The question was which of 9 crystals of the Cu3Au type that contain mercury would give a Fermi velocity of 12.269 ×10⁵ m/s, with a tolerance of 0.300 ×10⁵ m/s. Candidates were calculated one after the other with PBEsol in Quantum ESPRESSO 7.5. Earlier calculations had given the volume per atom for every candidate. The values were as follows.

| candidate | volume per atom (Å³) |
|---|---|
| ZrHg3 | 20.78 |
| LiHg3 | 20.66 |
| MgHg3 | 21.54 |
| CuHg3 | 19.05 |
| AuHg3 | 20.52 |
| TaHg3 | 19.34 |
| Ta3Hg | 17.80 |
| ZnHg3 | 20.77 |
| Ti3Hg | 16.96 |

Earlier results for crystals of the Cu3Au type that contain mercury showed that those with a larger volume per atom mostly had a higher Fermi velocity, and this guided the choice of candidates.

1. TaHg3 was taken first, and its Fermi velocity came out at 6.359 ×10⁵ m/s.
2. The result was below the target, and we moved to a larger volume per atom with ZrHg3 (20.78 Å³), which gave 4.001 ×10⁵ m/s.
3. ZrHg3 did not follow the rule of thumb, and its result ended further from the target. The volume per atom therefore did not fully decide the outcome, and we carried on. With the result too low, we chose MgHg3, whose volume per atom of 21.54 Å³ was larger. Its calculation gave 12.125 ×10⁵ m/s.

This was the crystal we had been looking for, and the search ended there.